Search among films that contain ruthenium for a given surface energy

This search covers 10 films that contain ruthenium, and the aim is a surface energy of 0.5 J/m² within 0.1 J/m². Candidates are calculated one by one with PBE in VASP 6.6.1.

From earlier calculations, the mean nearest-neighbour distances of the candidates are as follows.

```
candidate        crystal structure    film  mean nearest-neighbour distance (Å)
NiRuSiGe(001)                 P2_1   9.5 Å                                 2.37
TiRuSi(001)                   Pnma  14.5 Å                                 2.46
ScTaRu2Si2(100)             Pmn2_1   6.0 Å                                 2.47
Zr3Ru2WSi3(010)               Amm2   5.9 Å                                 2.57
TiRu(110)                CsCl type   4.4 Å                                 2.53
Ru2AsP(010)                 Pmc2_1  12.9 Å                                 2.29
VRuO4(010)                    Cmmm  13.3 Å                                 1.86
AgIrRu2(110)                  Pmmm   4.5 Å                                 2.58
Al2CoCuRu2(100)               Cmmm   6.2 Å                                 2.51
RhRuO4(001)                 P2_1/c   7.7 Å                                 1.92
```

In earlier results for films that contain ruthenium, the surface energy is mostly higher where the mean nearest-neighbour distance is larger. This is used to choose the next candidate. A first calculation, for Zr3Ru2WSi3(010), yields a surface energy of 2.5 J/m². This is too high, so a crystal with a smaller mean nearest-neighbour distance is next: VRuO4(010), with 1.86 Å. It gives 0.5 J/m². This crystal is the one the search was looking for, found after two runs.